The aim here is to find the share of Mg replaced by Sn at which MgZn3O4 (P3m1) has a volume per atom of 11.9 Å³, within 0.1 Å³. The volume per atom was calculated with PBEsol in VASP 6.6.1. Runs could be performed only at 0, 33.3, 66.7 and 100 %.

The first run, at 66.7 %, gives 12.8 Å³. The value is above the target. Since one run alone cannot tell us which way to go, we tried 0 % next and obtained 11.9 Å³. With this, the target of 11.9 Å³ is met within the tolerance, and the search is finished after two runs.